Among 10 crystals that contain tin, we want one with a mean nearest-neighbour distance of 2.13 Å, accepting a deviation of up to 0.03 Å. The candidates are run one by one with PBEsol in VASP 6.6.1. The candidates and their known mean atomic mass are listed in the table.

| candidate | structure | mean atomic mass (u) |
|---|---|---|
| Ba3MgSn4O12 | Pmm2 | 55.2 |
| CdCu3Sn2O8 | Imm2 | 47.7 |
| ZnSnN2 | Pna2_1 | 53.0 |
| PtSnS4 | Imma | 73.7 |
| Co2AgSn | F-43m | 86.1 |
| Ga4CdSnO8 | F-43m | 45.6 |
| Hf4TlSn2 | Cmmm | 165.1 |
| CdSnPb2S4 | P4/mmm | 96.7 |
| Si3Ge4Sn3 | Cm | 73.1 |
| In2AgSn | R3m | 114.1 |

We let earlier results guide the search. For crystals that contain tin, those with a higher mean atomic mass have mostly shown a larger mean nearest-neighbour distance.

Our first calculation was for Si3Ge4Sn3. Its mean nearest-neighbour distance is 2.46 Å. Too high. We therefore moved to a lower mean atomic mass and took CdCu3Sn2O8, with 47.7 u. It yields 2.02 Å. A linear estimate from the two most recent results gives a mean atomic mass of about 54.0 u. The nearest remaining crystal is ZnSnN2, with 53.0 u, and it gives 2.04 Å. That is too low, so the next candidate should have a higher mean atomic mass. We chose Ba3MgSn4O12, whose mean atomic mass is 55.2 u, and it gives 2.14 Å. This crystal is the one we were looking for, so the search stops here.